At which isotropic strain does the shortest interatomic distance of Na (bcc) reach 3.49 Å, within 0.01 Å? We answer this with r2SCAN calculations in the unnamed code. Only the settings -4.76, -3.15, 0 and +2.39 % are available for runs.

At 0 %, the first calculation yields 3.66 Å.

It is known that stretching the lattice lengthens the bonds. The value so far is too high, so the next run uses −4.76 %, with a result of 3.49 Å.

The value is close enough to the target, so the search ends after two runs.